Out of 11 crystals of space group P4/mmm that contain molybdenum, we wanted the one whose longitudinal speed of sound is 5.1 km/s, give or take 0.1 km/s. Each candidate was calculated in turn with EAM, using LAMMPS 22 Jul 2025.

Previous calculations provide the volume per atom of all candidates, as follows:

```
candidate	volume per atom (Å³)
Ta5Mo3	17.04
W3Mo	15.89
TaW2Mo	16.28
Ta5W4Mo	16.76
TiMo3	15.95
Ta5CoMo4	16.31
Ta4WMo5	16.54
TiTaMo6	16.04
WMo3	15.76
TiFe2Mo	13.78
TaMo2	16.31
```

The choice is guided by earlier results for crystals of space group P4/mmm that contain molybdenum: in those, a larger volume per atom mostly came with a lower longitudinal speed of sound. The first candidate is WMo3, and its longitudinal speed of sound comes out at 6.2 km/s. The value is too high. Going to a larger volume per atom leads to Ta5Mo3 at 17.04 Å³, which gives 4.7 km/s. From a linear estimate based on the last two results, a volume per atom of about 16.70 Å³ is needed. Among the remaining crystals Ta5W4Mo, at 16.76 Å³, is nearest to that. It gives 4.6 km/s. This time the rule of thumb failed: Ta5W4Mo ended up further from the target. Clearly there is more to it than the volume per atom, but the search continues. Since the value falls short, the next candidate is TiTaMo6, whose volume per atom of 16.04 Å³ is smaller. The result is 6.0 km/s. The last two results, joined by a straight line, reach the target at a volume per atom near 16.50 Å³. Ta4WMo5 is the nearest remaining candidate, at 16.54 Å³, and comes out at 5.1 km/s. That is close enough to 5.1 km/s, so the search stops with this crystal.